# Which of the crystals that contain tellurium comes closest to a target density

Among 13 crystals that contain tellurium, which one reaches a density of 5.50 g/cm³, within 0.06 g/cm³? Candidates are calculated one by one with PBEsol in the unnamed plane-wave code.

The mean atomic mass is already known for every candidate, as listed below.

\begin{tabular}{lr}
\hline
candidate & mean atomic mass (u) \\
\hline
Cd6TeSe3S2 (P2) & 92 \\
MnCuAgSiTe4 (I-4) & 96 \\
MgHgTe2 (P-4m2) & 120 \\
ZnHgTeSe (R3m) & 118 \\
Zn4TeSe3 (P-43m) & 78 \\
InTlTe5 (C2) & 137 \\
Zn4TeSe2S (Cm) & 72 \\
ScTe (NiAs type) & 86 \\
GaAg2BTe4 (I-4) & 101 \\
Li2YSbTe4 (P2/m) & 92 \\
PbTe (zinc blende) & 167 \\
Ge3TeSeS (Cm) & 76 \\
SrMnTeO6 (P312) & 41 \\
\hline
\end{tabular}

For crystals that contain tellurium, earlier results suggest that a higher mean atomic mass usually comes with a higher density, so the choice follows that trend.

I began with Zn4TeSe2S and got a density of 5.26 g/cm³. That is too low, so a crystal with a higher mean atomic mass comes next: ScTe, whose mean atomic mass is 86 u. It gives 5.84 g/cm³. A straight line through the last two results puts the target at a mean atomic mass of about 78 u. Of those left, Zn4TeSe3 comes nearest (78 u), and it gives 5.48 g/cm³. With that, the search is over, since this crystal meets the target within tolerance.